Here is the question. At which biaxial strain in the (0001) plane does the density of ZrTe2 (CdI2 type) reach 6.66 g/cm³, within 0.01 g/cm³? We answer it with PBE+D3(BJ) calculations in VASP. Nothing between the listed points is computed. The available settings are 0, +1, +2 and +3 %.

The search begins at 0 %, which gives 6.76 g/cm³.

The value came out too high. What we know is that stretching a crystal usually lowers its density. So +1 % is the sensible next step. It gives 6.66 g/cm³.

That result falls inside the tolerance. The search ends here, with two runs in total.